We search for the biaxial strain in the (0001) plane that brings the mean nearest-neighbour distance of GaInN2 (P3m1) to 1.9850 Å within 0.0010 Å, using PBEsol in Quantum ESPRESSO. The setup permits calculations at -3, -2, -1 and 0 % and at no other settings.

At -2 %, the first run yields 1.9785 Å.
The current result is too low, and stretching a crystal usually moves its atoms apart. The search therefore tries -1 % next and obtains 1.9857 Å.
The result lies within the tolerance, which ends the search after two runs.
Interpolating the results gives about -1.10 % for exactly 1.9850 Å.